**Finding the pressure that gives Li4NbO4 (I4/m) a target density**

Calculations with PBEsol in SIESTA are used to find out at which pressure the density of Li4NbO4 (I4/m) equals 3.490 g/cm³, to within 0.030 g/cm³. Only the settings 0, 4, 8, 12 and 16 GPa can be computed.

The first run, at 0 GPa, gives 3.212 g/cm³. So far the value is too low. It is known that pressure raises the density, and this points to 8 GPa as the next setting. The run there returns 3.499 g/cm³. This result is within the tolerance, so the search ends here.